Here it is shown how one of 12 crystals with the half-Heusler structure that contain arsenic can be found with an elastic constant C11 within 7 GPa of 94 GPa. Each calculation is made with PBEsol in Quantum ESPRESSO and covers a single candidate. Earlier calculations have provided the mean nearest-neighbour distance of all candidates. They are collected in the following table.

| candidate | mean nearest-neighbour distance (Å) |
|---|---|
| ZrRhAs | 2.613 |
| MgNiAs | 2.479 |
| ZrCoAs | 2.498 |
| ScPdAs | 2.622 |
| LiCdAs | 2.703 |
| TiIrAs | 2.545 |
| MnPtAs | 2.565 |
| NbRuAs | 2.556 |
| LiMgAs | 2.665 |
| HfRhAs | 2.609 |
| TaRuAs | 2.558 |
| TiRhAs | 2.524 |

The choice of candidates can be guided by earlier results for crystals with the half-Heusler structure that contain arsenic. In those, the elastic constant C11 was mostly lower when the mean nearest-neighbour distance was larger.

The calculation is first made for ZrCoAs, giving 299 GPa. A larger mean nearest-neighbour distance should bring the value down, so LiCdAs is chosen, with 2.703 Å. Its result is 89 GPa. This crystal is therefore the one that was looked for, and the search is complete.